### Finding a crystal with a given shear modulus among crystals that contain gallium

Which of 10 crystals that contain gallium has a shear modulus of 31.73 GPa, within 1.00 GPa? To answer this, SevenNet-l3i5 calculations are run in SevenNet on one candidate after another.

Earlier calculations provide the mean nearest-neighbour distance of each candidate, and the table below summarises them.

| candidate | structure | mean nearest-neighbour distance (Å) |
|---|---|---|
| AlGaSbP | R3m | 2.4655 |
| ScGaInN3 | P3m1 | 2.2418 |
| BaGa2Si2O8 | P-3 | 1.7472 |
| Ga4SbAsP2 | I-4 | 2.4417 |
| Ga3Te2S | P-3m1 | 2.7815 |
| AlGaSbAs | P3m1 | 2.5349 |
| Zn3GaNi3Sb | Amm2 | 2.5489 |
| Na8NbGaO8 | C2/m | 2.0897 |
| ScAl2GaO6 | Cm | 1.8922 |
| Al2Ga2InAs5 | Imm2 | 2.5042 |

The choice was guided by a trend seen in earlier results for crystals that contain gallium, namely that a larger mean nearest-neighbour distance mostly comes with a lower shear modulus.

The search begins with Na8NbGaO8, for which the calculation gives 13.79 GPa. As this is below the target, the next candidate is BaGa2Si2O8, whose mean nearest-neighbour distance of 1.7472 Å is smaller. Its calculation yields 31.37 GPa. The result agrees with the target of 31.73 GPa within the tolerance, and the search among the crystals ends here.